## Finding a crystal with the wanted band gap among crystals that contain oxygen

Which of these 11 crystals that contain oxygen has a band gap of 1.02 eV, within 0.10 eV? I calculated the band gap with r2SCAN+D3(BJ) in GPAW, one candidate at a time. For each candidate, the formation energy from earlier calculations is as follows.

```
candidate    structure  formation energy (eV/atom)
MgGeO3             R-3                       -2.40
Mg2SO4            P2/c                       -1.64
Cu2SO4            P2/c                       -0.85
BaCaO2           P-6m2                       -2.84
TiP2O6F2         P-3m1                       -2.73
CaPbO2           P-6m2                       -2.03
MgSn3O4           Pmm2                       -1.66
CuSnH12N2O6        P-1                       -0.91
ZrMo2O8          P-3m1                       -2.56
MoO2          fluorite                       -1.99
MgTiO3            P4mm                       -2.98
```

In earlier results for crystals that contain oxygen, the band gap is mostly smaller when the formation energy is higher. This trend guides the choice. First candidate: MgGeO3, with 4.90 eV. To bring the value down I chose CuSnH12N2O6, with a higher formation energy (-0.91 eV/atom). It gives 1.70 eV. Since the result is above the target, I picked Cu2SO4, with a higher formation energy of -0.85 eV/atom. Its result is 1.06 eV. That is close enough to 1.02 eV, so the search ends with this crystal.